Finding a crystal with a given effective electron mass among crystals that contain tungsten

The search covers 11 crystals that contain tungsten, with the goal of an effective electron mass of 1.38 mₑ within 0.07 mₑ. One candidate at a time is calculated with PBEsol, run in CP2K.

The minimum direct gap of each candidate is already known from earlier calculations and is listed in the table below.

| candidate | minimum direct gap (eV) |
|---|---|
| ZnWPb2O6 (Fm-3m) | 2.700 |
| WO3 (P2_1/c) | 1.449 |
| TiWO5 (Pmc2_1) | 2.287 |
| ZrCu2WO6 (R-3) | 0.565 |
| Y2WO6 (Ccce) | 2.865 |
| Sr2MgWO6 (I4/m) | 3.157 |
| WMoO6 (P42_12) | 0.489 |
| Ba2ZnWO6 (Fm-3m) | 3.165 |
| ZnWO4 (P2/c) | 2.869 |
| CaWO4 (I4_1/a) | 4.144 |
| BaWS4 (I4_1/a) | 1.490 |

Previous work on crystals that contain tungsten indicates that a larger minimum direct gap usually accompanies a larger effective electron mass. This relation helps decide which candidate to try next. We begin with WO3, for which the calculation gives 0.47 mₑ. The value is below the target. The next candidate therefore has a larger minimum direct gap: ZnWPb2O6, at 2.700 eV, gives 1.37 mₑ. The value of 1.37 mₑ for ZnWPb2O6 satisfies the target of 1.38 mₑ, and the search is complete after two runs.